Among 14 bismuth-doped crystals, one with a substitution energy of 1.86 eV, within 0.30 eV, was sought by calculating candidates in sequence with the unnamed plane-wave code and r2SCAN.

I list below the change in volume per atom of the candidates, as known from earlier calculations.

| candidate | crystal structure | defect | change in volume (%) |
|---|---|---|---|
| Si | Ia-3 | Bi-doped, cell of 64 atoms | 1.15 |
| SrCuO2 | P4/mmm | Bi-doped, cell of 32 atoms | 3.86 |
| La2Sb | I4/mmm | Bi-doped, cell of 30 atoms | 0.37 |
| AlAs | zinc blende | Bi-doped, cell of 54 atoms | 1.29 |
| InCuSe2 | I-42d | Bi-doped, cell of 32 atoms | 1.64 |
| ScTaO4 | P2/c | Bi-doped, cell of 24 atoms | 2.01 |
| Zn5Se2S3 | I-4m2 | Bi-doped, cell of 50 atoms | 2.34 |
| ZrGeO4 | P4/nbm | Bi-doped, cell of 24 atoms | 5.62 |
| Pb5Se3S2 | C2/m | Bi-doped, cell of 30 atoms | -0.10 |
| Ag | P6_3/mmc | Bi-doped, cell of 48 atoms | 1.50 |
| BaAu2SnS4 | C222_1 | Bi-doped, cell of 32 atoms | 0.33 |
| Si3GeO8 | P2/m | Bi-doped, cell of 48 atoms | 5.09 |
| Y2CdS4 | spinel | Bi-doped, cell of 28 atoms | 1.99 |
| GeO2 | Pbcn | Bi-doped, cell of 24 atoms | 7.46 |

Earlier results for bismuth-doped crystals show that those with a larger change in volume per atom mostly have a higher substitution energy, and I used this to guide the choice.

A first calculation for Bi-doped Zn5Se2S3 gave 3.56 eV.

The value was too high. Bi-doped Si has a smaller change in volume per atom (1.15 %) and gave 1.55 eV.

From the last two results, a linear estimate pointed to a change in volume per atom of about 1.33 %. Among the remaining candidates, Bi-doped AlAs was closest, with 1.29 %, and its result was 1.77 eV.

That places the crystal within the tolerance, and the search among the candidates ended there.